## Biaxial strain in its plane as a control on the maximum zone-centre phonon frequency without LO shift of Mg2H2O3 (single layer)

We ask at which biaxial strain in its plane the maximum zone-centre phonon frequency without LO shift of Mg2H2O3 (single layer) reaches 3838.8 cm⁻¹, within 2.0 cm⁻¹, and answer with PET-OMat-S+D3(BJ) calculations in UPET. Runs are available at 0, +0.75, +1.5 and +3 % and at no other setting, so the answer must be one of these.

A first calculation at +0.75 % gives 3848.0 cm⁻¹. The value lies above the target. A single run gives no direction, so we add a second run at +3 %, which gives 3823.6 cm⁻¹. The last two runs, joined by a straight line, put the target at about +1.60 %. We take +1.5 % as the nearest setting and find 3838.7 cm⁻¹. We are now within the tolerance, so no further run is needed. The search takes three runs in total.